# Finding the share of Cl replaced by I that gives KCl (rock salt) a chosen Poisson's ratio

At which share of Cl replaced by I does the Poisson's ratio of KCl (rock salt) come to 0.2766, within 0.0007? This is answered with PBEsol in Quantum ESPRESSO. Runs are available only at 0, 25, 75 and 100 %.

At 100 %, the first run gives 0.2884. Too high a result at the end of the range leaves only one direction open. The first run gave such a result. The next run therefore uses 75 %. It yields 0.2835.

A straight line through the last two runs reaches the target at about 40 %. The nearest setting available is 25 %. It gives 0.2767. This is within the tolerance. The search ends here.

Every run described so far appears in the table below, in the order in which it was done.

```
share replaced (%)	Poisson's ratio
100	0.2884
75	0.2835
25	0.2767
```